Among 13 crystals that contain arsenic, a crystal with a formation energy of −0.3838 eV/atom (tolerance 0.0200 eV/atom) is sought. Candidates are calculated one after the other with PBEsol+D3 using SIESTA. Values of the volume per atom are available for all candidates from earlier calculations. They are set out in the following table.

| candidate | volume per atom (Å³) |
|---|---|
| Ga6SbAs3N2 (P3m1) | 19.6 |
| GaIn6As7 (R3m) | 27.4 |
| In3AsP2 (C222) | 26.3 |
| In2AsP (P-4m2) | 26.6 |
| Al2InAsP2 (I-4m2) | 22.8 |
| NaAsF6 (Fm-3m) | 16.8 |
| Ga3AlAs4 (Cm) | 22.8 |
| Al3AsP2 (Imm2) | 21.2 |
| Al6Sb2As3P (Pmm2) | 24.3 |
| As2Te2Se (R-3m) | 25.7 |
| In6BAs7 (R3m) | 26.2 |
| In3AsP2 (Cm) | 26.3 |
| Ga6Sb2As3P (Pmm2) | 24.1 |

The choice is guided by earlier results for crystals that contain arsenic, in which the formation energy is mostly higher where the volume per atom is larger.

The first crystal calculated is In3AsP2 (C222), with a formation energy of −0.2014 eV/atom. Too high a value calls for a smaller volume per atom, and As2Te2Se, with 25.7 Å³, is calculated next, yielding −0.0796 eV/atom. For As2Te2Se, the rule of thumb fails, as the result departs from the target. Other factors besides the volume per atom must play a part, and the search proceeds. As the value lies above the target, Ga6Sb2As3P is selected, having a smaller volume per atom of 24.1 Å³. It gives −0.2370 eV/atom. Since the result is too high, a smaller volume per atom is required. The candidate Al2InAsP2 (22.8 Å³) gives −0.3967 eV/atom. The search is ended here, since this crystal is the one sought. It was found after four runs.